Band gap of crystals that contain oxygen: search for a set value

We seek, among 15 crystals that contain oxygen, one whose band gap is 4.238 eV within 0.200 eV, calculating the band gap of one candidate at a time with LDA in GPAW with local orbitals. Structural relaxation was done separately, with r2SCAN.

The mean atomic mass of each candidate is already known:

```
candidate  structure  mean atomic mass (u)
HfSi2GeO8       P3m1                    36
MgGeO2          Pnma                    32
MgZnO2            Cm                    30
ScNbSi2O8      I-4m2                    27
Ba2InBiO6     P4/mmm                    69
SrBi2O6        P-31m                    67
GaInO3      P6_3/mmc                    47
Sn2SeO3         R-3m                    61
TiO2          rutile                    27
FeSbO2F2        C2/c                    41
Si2GeO6         C222                    25
ZrTiPb2O6     P4/mmm                    65
ZrSi2GeO8       P3m1                    29
ZrGeO4        I4_1/a                    38
Ta2O5         I4/mmm                    63
```

Among crystals that contain oxygen, a higher mean atomic mass has mostly gone with a smaller band gap in earlier results. The choice of candidate follows this trend.

First candidate: MgZnO2, with a band gap of 2.012 eV. The result falls short of the target. Next: Si2GeO6, whose mean atomic mass is lower (25 u). Result: 4.663 eV. Above the target, so the choice moves to a higher mean atomic mass. ZrSi2GeO8 (29 u) gives 4.253 eV. The result matches the target 4.238 eV, so this is the crystal looked for. The search stops after three runs.